We searched 10 tantalum-doped crystals for one with a substitution energy of 1.223 eV, within 0.090 eV, calculating the substitution energy of each candidate in turn with MACE-MPA-0 in MACE.

The change in volume per atom of each candidate was already known from earlier calculations and is listed below.

```
candidate    crystal structure                      defect  change in volume (%)
KSrNbPO6                 F-43m  Ta-doped, cell of 40 atoms                  0.16
TiAl2W3C2                 P3m1  Ta-doped, cell of 32 atoms                  0.49
Mg2Zr3O8                P6_3mc  Ta-doped, cell of 26 atoms                 −1.16
ScN                  rock salt  Ta-doped, cell of 32 atoms                 −1.43
ZrPd7As2                I4/mmm  Ta-doped, cell of 50 atoms                 −0.46
SrTiO3        cubic perovskite  Ta-doped, cell of 35 atoms                  1.61
SrGa2H2                  P-3m1  Ta-doped, cell of 40 atoms                 −1.86
TiAl4Cu                 P4/nmm  Ta-doped, cell of 24 atoms                 −0.69
Ti4Co4SbAs3              P-43m  Ta-doped, cell of 24 atoms                  0.47
TiSiC2                    P3m1  Ta-doped, cell of 36 atoms                  0.66
```

Among tantalum-doped crystals, earlier results indicated that the substitution energy was mostly lower where the change in volume per atom was larger. The search was guided by this.

1. The calculation for the first candidate, Ta-doped TiSiC2, gave 0.200 eV.
2. That was too low, so a crystal with a smaller change in volume per atom came next: Ta-doped KSrNbPO6, whose change in volume per atom was 0.16 %. It gave −0.769 eV.
3. With Ta-doped KSrNbPO6, the result moved away from the target although the rule of thumb suggested otherwise, so the change in volume per atom was not the only factor at work. The search continued. Because the last result was too low, Ta-doped Mg2Zr3O8, with a smaller change in volume per atom of −1.16 %, was calculated next and gave 1.175 eV.

This crystal met the requirement, and no further candidates were checked.